### A search among crystals of space group F-43m for a prescribed mean nearest-neighbour distance

Which of 13 crystals of space group F-43m has a mean nearest-neighbour distance of 2.644 Å, within 0.050 Å? To answer this, the mean nearest-neighbour distance is calculated candidate by candidate at the r2SCAN level using VASP 6.6.1.

Known values of the mean atomic mass for all candidates are summarised as follows.

```
candidate   mean atomic mass (u)
TiSiO4                     23.32
Mn2CoGe                    60.36
SrMgZrVO6                  35.01
In5AgSe8                   93.84
AuHg2Bi                   201.78
CsKAgSbCl6                 61.43
SrLiZrNbO6                 37.47
LiCdAuSn                  108.76
NaLaTaFeO6                 49.47
AlCoAgRu                   73.71
In2AuSb                   137.09
BaSiSO6                    32.61
TaAlCuAg                   94.84
```

The choice of candidates is guided by the observation, from earlier results for crystals of space group F-43m, that a higher mean atomic mass tends to coincide with a larger mean nearest-neighbour distance.

The first candidate, NaLaTaFeO6, gives a mean nearest-neighbour distance of 2.131 Å. As this falls short of the target, a crystal with a higher mean atomic mass is chosen next: LiCdAuSn, with 108.76 u, which gives 2.922 Å. A linear estimate from the last two results suggests that the target corresponds to a mean atomic mass near 87.92 u. The nearest remaining candidate is In5AgSe8, with 93.84 u, which yields 2.651 Å. The target is reproduced within the tolerance, and this crystal is accordingly selected.